The task is to pick, from 13 crystals that contain silicon, a crystal whose mean nearest-neighbour distance is 2.39 Å, give or take 0.04 Å. Each candidate is calculated in turn with r2SCAN, using VASP 6.6.1.

To guide the search, we can use the mean atomic mass, which is known for all candidates. Here it is:

```json
[
  {"candidate": "Ti2PdPtSi2", "structure": "Pmn2_1", "mean atomic mass (u)": 76},
  {"candidate": "Zr2Hf3Ti2Si5", "structure": "C2", "mean atomic mass (u)": 80},
  {"candidate": "CoPd3Si8", "structure": "Pmmm", "mean atomic mass (u)": 50},
  {"candidate": "Si5Ge2SnC4", "structure": "Cm", "mean atomic mass (u)": 38},
  {"candidate": "LaSi", "structure": "Pnma", "mean atomic mass (u)": 83},
  {"candidate": "TiNbVSi6", "structure": "P2", "mean atomic mass (u)": 40},
  {"candidate": "Si4GeSn", "structure": "Imm2", "mean atomic mass (u)": 51},
  {"candidate": "NbSi6C7", "structure": "R3m", "mean atomic mass (u)": 25},
  {"candidate": "TiNiSi2", "structure": "P4/mmm", "mean atomic mass (u)": 41},
  {"candidate": "Pd2SiGe", "structure": "Pmc2_1", "mean atomic mass (u)": 78},
  {"candidate": "Si8SnC", "structure": "R3m", "mean atomic mass (u)": 36},
  {"candidate": "SiGePb2", "structure": "C222", "mean atomic mass (u)": 129},
  {"candidate": "Ba2TiSi2O8", "structure": "P4bm", "mean atomic mass (u)": 39}
]
```

Among crystals that contain silicon, a higher mean atomic mass mostly goes together with a larger mean nearest-neighbour distance, as earlier results show. This gives us a useful hint for choosing the next candidate.

The first candidate is Si8SnC. Its mean nearest-neighbour distance comes out as 2.25 Å. Too low. So the next pick has a higher mean atomic mass. CoPd3Si8, with 50 u, gives 2.38 Å. This matches the target of 2.39 Å, so this crystal is the one we were looking for. The search took two runs.